# Search for the biaxial strain in the (0001) plane at which NiRu (R-3m) reaches a set density

The question is at which biaxial strain in the (0001) plane the density of NiRu (R-3m) reaches 10.17 g/cm³, within 0.03 g/cm³. I answer it with PBE calculations in SIESTA. The set of settings I can compute is fixed to 0, +1.2, +2.4 and +3.6 %, and no other setting can be checked.

I begin with a run at 0 % and obtain 10.53 g/cm³.
So far the value is too high. It is known that stretching a crystal usually lowers its density. I therefore choose +1.2 % as the next setting and obtain 10.35 g/cm³.
The linear estimate from the last two runs is about +2.4 %. The closest setting is +2.4 %. It gives 10.18 g/cm³.
This is within the tolerance, so I stop here.